## Finding the pressure that gives HfB2 (P6/mmm) a chosen minimum optical phonon frequency

For HfB2 (P6/mmm), a minimum optical phonon frequency of 477.32 cm⁻¹ is targeted, with a tolerance of 2.00 cm⁻¹. The pressure is varied, and each setting is calculated with PBEsol in Quantum ESPRESSO. The calculations are available only at the following settings: 0, 4, 8, 12 and 16 GPa.

Starting at 0 GPa, the calculation returns 450.77 cm⁻¹. The first run was made at an extreme setting. Its result was too low. This left only the settings on one side as candidates. The next choice was 8 GPa, which gave 469.29 cm⁻¹. Following a straight line through the two latest results, the target should lie near 11.5 GPa. The run is made at 12 GPa and yields 477.80 cm⁻¹. The target was 477.32 cm⁻¹, and this result lies within the tolerance. The search therefore ends.